Screening crystals of four elements for a target elastic constant C33

Using MACE-MPA-0 in MACE, the elastic constant C33 is calculated for candidates from 12 crystals of four elements in turn until one lies within 10 GPa of 264 GPa. The table lists the volume per atom of each candidate, taken from earlier calculations.

```
candidate    structure  volume per atom (Å³)
HfNbGe2O8         P422                10.255
Mg2CdSnSe4      P4/mmm                23.547
Sc2CoSnO6        P-6m2                12.416
Zn4Cd3HgSe8        R3m                26.927
Zr2Hf2CN3        P-3m1                12.260
Li2MgSi2O6         R-3                10.686
CaMgZnO3          P3m1                14.247
KAgIBr             R3m                33.758
SrTiNi2Sb2         R3m                21.686
Zr2NbW3N6         P3m1                11.222
Mn3GaFe3Ge        P4mm                12.423
Al4GaSb2As3      I-4m2                25.659
```

The candidates are crystals of four elements. For such crystals of four elements, earlier results link a larger volume per atom with a lower elastic constant C33 in most cases. The choice relies on this link.

The first candidate is Mn3GaFe3Ge, with an elastic constant C33 of 141 GPa. To bring the value up, HfNbGe2O8 is calculated next, with a smaller volume per atom of 10.255 Å³. It yields 420 GPa. Joining the two most recent results by a straight line indicates a volume per atom of about 11.467 Å³. Among those left, Zr2NbW3N6 (11.222 Å³) lies nearest and gives 260 GPa. This crystal meets the target, which ends the search.